On the choice of strain along [001] under uniaxial stress for a specified minimum direct gap in Al4SbAs2P (Pm)

We determine the strain along [001] under uniaxial stress for which the minimum direct gap of Al4SbAs2P (Pm) comes to 1.47 eV, within 0.01 eV, by a sequence of calculations with HSE06 in VASP. The geometries on which these values rest were obtained by relaxation with PBEsol. At settings other than 0, +0.8, +1.6 and +2.4 %, no runs could be done.

The first run, at +1.6 %, gives 1.38 eV. The result falls short of the target, and one run alone does not show which way the setting should change. A second run at +2.4 % gives 1.33 eV. Drawing a straight line through the two most recent results gives an estimate of about +0.16 %. At the nearest available setting, 0 %, the value is 1.47 eV. With this value the tolerance is met, and the search is complete.